Search among crystals of space group P-3m1 that contain oxygen for a target elastic constant C13

Target: elastic constant C13 of 80.7 GPa, tolerance 5.0 GPa. Candidates: 10 crystals of space group P-3m1 that contain oxygen. Method: MACE-MPA-0. Program: MACE. Calculations are made one candidate at a time. The formation energy of each candidate, known from earlier calculations, is listed below.

| candidate | formation energy (eV/atom) |
|---|---|
| Ba3ZrSn2O9 | -2.69 |
| Sc3GaCu4O8 | -2.24 |
| ScInCu2O4 | -1.89 |
| Ti2NbO6 | -2.78 |
| Ba2SrZr3O9 | -3.37 |
| AlGa3Au4O8 | -1.46 |
| LaLuAl2O6 | -3.33 |
| LaLuSc2O6 | -3.66 |
| GaAu2BiO4 | -0.94 |
| Zr2NbO6 | -3.12 |

Earlier results for crystals of space group P-3m1 that contain oxygen show that those with a higher formation energy mostly have a lower elastic constant C13. This guides the choice of candidates.

The first candidate is Sc3GaCu4O8. Its elastic constant C13 is 94.9 GPa. To lower the result, ScInCu2O4 is chosen, whose formation energy is higher (-1.89 eV/atom). Its value is 86.0 GPa. Joining the last two results by a straight line gives a formation energy of about -1.68 eV/atom for the target. The closest candidate left is AlGa3Au4O8, at -1.46 eV/atom, which yields 88.7 GPa. For AlGa3Au4O8, the deviation from the target increased, against the expected tendency. This shows that formation energy is not the only factor. The search proceeds. Since the value exceeds the target, the search moves to a higher formation energy. GaAu2BiO4, at -0.94 eV/atom, gives 85.4 GPa. The search is complete: the crystal sought has been identified after four runs.